Calculations with PET-OMat-S in UPET are used to find the biaxial strain in the (110) plane at which LuS (rock salt) attains a density of 8.89 g/cm³, to within 0.02 g/cm³. Runs can be carried out at -3, -2, -1 and 0 %, and at no other setting.

A first calculation at 0 % yields 8.84 g/cm³. Physical reasoning fixes the next step. The present value is too low, and stretching a crystal usually lowers its density, so the search continues with −1 %, giving 8.93 g/cm³. The search ends without a setting that satisfies the tolerance. The results for −1 % and 0 %, adjacent among the available settings, bracket the target of 8.89 g/cm³ without falling within the tolerance of it. The closest result is 8.93 g/cm³, obtained with −1 %. A straight line between the two results meets the target near −0.6 %.